Among 13 crystals of four elements, we look for one whose formation energy comes to -3.224 eV/atom, with a tolerance of 0.050 eV/atom. We compute the formation energy candidate by candidate, using r2SCAN in GPAW.

The table below lists the known mean atomic mass of each candidate.

```json
[
  {"candidate": "SiGeSe2S2", "structure": "C2", "mean atomic mass (u)": 53.8},
  {"candidate": "AlAgSnTe4", "structure": "I-4", "mean atomic mass (u)": 109.1},
  {"candidate": "CsKSn4Cl10", "structure": "I422", "mean atomic mass (u)": 62.6},
  {"candidate": "Cs2InAuI6", "structure": "P4/mmm", "mean atomic mass (u)": 133.9},
  {"candidate": "TiTaSiC", "structure": "R3m", "mean atomic mass (u)": 67.2},
  {"candidate": "HgSiSbAs", "structure": "I2_12_12_1", "mean atomic mass (u)": 106.3},
  {"candidate": "Cs3RbAu7Sn2", "structure": "R3m", "mean atomic mass (u)": 161.6},
  {"candidate": "YScAl2N4", "structure": "Cm", "mean atomic mass (u)": 30.5},
  {"candidate": "HfTi2VO8", "structure": "Cm", "mean atomic mass (u)": 37.8},
  {"candidate": "CdCu2SnSe4", "structure": "I-4", "mean atomic mass (u)": 84.3},
  {"candidate": "CaCu2GeTe4", "structure": "I-42m", "mean atomic mass (u)": 93.8},
  {"candidate": "ZnCd4SeS4", "structure": "Cm", "mean atomic mass (u)": 72.2},
  {"candidate": "Zr7HfC5N3", "structure": "Cm", "mean atomic mass (u)": 57.4}
]
```

Earlier results for crystals of four elements show that those with a higher mean atomic mass mostly have a higher formation energy. I use this to guide the choice.

For the first candidate, Cs2InAuI6, we obtain -1.114 eV/atom. Since the last value is too high, the next candidate is HfTi2VO8, with a lower mean atomic mass of 37.8 u. We obtain -3.206 eV/atom. The search stops here, after two runs, because this crystal meets the target closely enough.